A target elastic constant C13 among crystals of space group P3m1 that contain oxygen

The aim was to find, among 8 crystals of space group P3m1 that contain oxygen, one whose elastic constant C13 is 94 GPa to within 2 GPa, calculating candidates one after another with r2SCAN in the unnamed plane-wave code.

The mean nearest-neighbour distance of every candidate is available from earlier calculations and is collected here.

```
candidate,mean nearest-neighbour distance (Å)
MgCdO2,2.023
SrCeO3,2.293
LaScO3,2.189
Rb2KTa3O9,2.115
Rb2KNb3O9,2.066
Rb2KTa2NbO9,2.095
MgZnHgO3,1.994
MgZn3O4,1.970
```

In earlier results for crystals of space group P3m1 that contain oxygen, the elastic constant C13 was mostly lower where the mean nearest-neighbour distance was larger. The search uses this as a guide.

For Rb2KTa2NbO9, the first candidate, the elastic constant C13 is 56 GPa. The result is under the target, so the next choice was MgZn3O4, with its smaller mean nearest-neighbour distance of 1.970 Å. It gives 107 GPa. A straight line through the last two results puts the target at a mean nearest-neighbour distance of about 2.002 Å. Of the remaining candidates, MgZnHgO3 (1.994 Å) comes nearest, and it gives 85 GPa. Taken together, the results so far and the rule guiding the search place the wanted crystal at a mean nearest-neighbour distance between 1.970 Å and 1.994 Å, but none of the remaining untried candidates falls in that range. The closest result was that of MgZnHgO3, at 85 GPa, so the search ends here after three runs without a match.